The aim is to find the pressure at which the lattice parameter a of Si5Ge (I-4m2) reaches 3.8201 Å, within 0.0020 Å. This is determined by calculations with Tersoff in LAMMPS. Only the settings 0, 1, 2 and 4 GPa can be used for the runs.

An initial calculation at 0 GPa resulted in 3.8699 Å.

Because pressure usually shortens the lattice parameters, a result that is too high indicates on which side the next setting lies. 2 GPa was therefore run, giving 3.8439 Å.

A linear estimate from the last two results places the target near 3.8 GPa. The closest available setting is 4 GPa, which gave 3.8200 Å.

The required value of 3.8201 Å is reproduced within the tolerance. No further settings were tried.